**Which of the crystals of four elements has the wanted effective electron mass**

The question was which of 10 crystals of four elements had an effective electron mass of 0.37 mₑ, within 0.02 mₑ. We calculated the effective electron mass one candidate at a time, with PBE in GPAW. A prior relaxation with PBEsol supplied the crystal structures. The table shows the band gap of the candidates, as found in earlier calculations.

```
candidate           band gap (eV)
Si2GeSnO8 (Immm)             2.51
AlBSbP (P3m1)                0.73
MgZnSi2O6 (R3)               4.64
BaCaZr2O6 (Amm2)             3.41
MgZn2Cd3O6 (Cm)              0.53
RbBa2PCl2 (P-6m2)            1.37
HfSiGe2O8 (Pmmm)             1.60
BaAl2B2O7 (R32)              4.80
Mg3Zn3Se5S (P3m1)            1.82
NaTi2BiO6 (P4/mmm)           2.03
```

For crystals of four elements, earlier data linked band gap and effective electron mass. A larger band gap mostly came with a larger effective electron mass. That guided which candidate we tried.

First came BaCaZr2O6. Its effective electron mass was 0.75 mₑ. Above the target. A crystal with a smaller band gap was needed. We took AlBSbP (0.73 eV), which gave 0.27 mₑ. We drew a straight line through the last two results. It reached the target at a band gap of about 1.29 eV. The closest remaining candidate was RbBa2PCl2 (1.37 eV). It gave 0.37 mₑ. This was the one. It met the target of 0.37 mₑ, and the search ended after three runs.